A search among films that contain titanium for a wanted value of work function

Among 15 films that contain titanium, I looked for one with a work function of 4.370 eV (within 0.050 eV), calculating candidates one by one with PBEsol in VASP.

For each candidate, the mean nearest-neighbour distance from earlier calculations is as follows.

```
candidate       crystal structure                     film  mean nearest-neighbour distance (Å)
TiNiSiGe(100)              Pmn2_1                    5.8 Å                                 2.42
TiTaSi4(001)                 P2/c                    8.3 Å                                 2.51
Ti2TaMo3(010)                Cmmm                    4.6 Å                                 2.57
TiFe(110)               CsCl type                    4.1 Å                                 2.36
TiIrSi2(100)               P2_1/m                    9.2 Å                                 2.43
ZrTiN2(11-20)               P-6m2                    6.1 Å                                 2.04
HfTiC(010)                   Cmmm                    7.6 Å                                 2.15
TiMo(110)               CsCl type                    4.4 Å                                 2.55
HfTiCN(110)                P4/mmm                   11.0 Å                                 2.13
TiWSi2(010)                     –    8 Å, W at the surface                                 2.62
Ti2AlRu(110)               P4/mmm                    6.6 Å                                 2.61
Ti2CN(110)                 P4/mmm                    6.4 Å                                 2.08
Ti3Al2Ga(100)                   –   8 Å, Al at the surface                                 2.75
Ti3Au4Hg2(001)                  –  13 Å, Hg at the surface                                 2.81
Ti2InN3(10-10)              P-3m1                   10.6 Å                                 1.99
```

Among films that contain titanium, a larger mean nearest-neighbour distance has generally gone together with a larger work function in earlier results. The selection here is guided accordingly.

For the first candidate, Ti2TaMo3(010), the work function comes out as 4.669 eV.

Since the result is above the target, I chose a crystal with a smaller mean nearest-neighbour distance, namely TiNiSiGe(100) (2.42 Å), which gave 4.503 eV.

Draw a straight line through the last two points. It reaches the target at a mean nearest-neighbour distance of roughly 2.30 Å. TiFe(110), at 2.36 Å, is the closest match left. It gives 4.342 eV.

TiFe(110) meets the target with 4.342 eV, after three runs.